Screening of crystals that contain aluminium for a target maximum zone-centre phonon frequency without LO shift

Sought: which of 12 crystals that contain aluminium has a maximum zone-centre phonon frequency without LO shift of 832 cm⁻¹, within 20 cm⁻¹. The maximum zone-centre phonon frequency without LO shift is calculated with PET-MAD-S 1.6 in UPET, one candidate at a time. Values of bulk modulus from earlier calculations are given for each candidate in the table below.

| candidate | structure | bulk modulus (GPa) |
|---|---|---|
| MgAl2As2 | R-3m | 66 |
| AlGaTlSb3 | P3m1 | 46 |
| AlSb | zinc blende | 51 |
| ScAl2Ga3N6 | P3m1 | 185 |
| Li2AlCuN2 | Pmn2_1 | 122 |
| Al3SbAsP | P3m1 | 64 |
| Al2Ga3BiN6 | P3m1 | 166 |
| LiAlS2 | P3m1 | 43 |
| AlGa2Sb2N | I-4m2 | 68 |
| Al2CuRh | C2/m | 136 |
| AlGaBSb3 | P3m1 | 60 |
| Hf4Al2CN | P-3m1 | 141 |

Earlier results for crystals that contain aluminium show that those with a higher bulk modulus mostly have a higher maximum zone-centre phonon frequency without LO shift. This was used to guide the choice. A first calculation, for Li2AlCuN2, gives 778 cm⁻¹. Below target, so the next candidate has a higher bulk modulus: Al2CuRh at 136 GPa, giving 380 cm⁻¹. Contrary to the rule of thumb, the value for Al2CuRh lies further from the target. Evidently more than the bulk modulus matters. The search proceeds. Since the last value falls short of the target, a candidate with a higher bulk modulus is chosen. ScAl2Ga3N6 (185 GPa) gives 826 cm⁻¹. This crystal meets the target. The search was completed in three runs.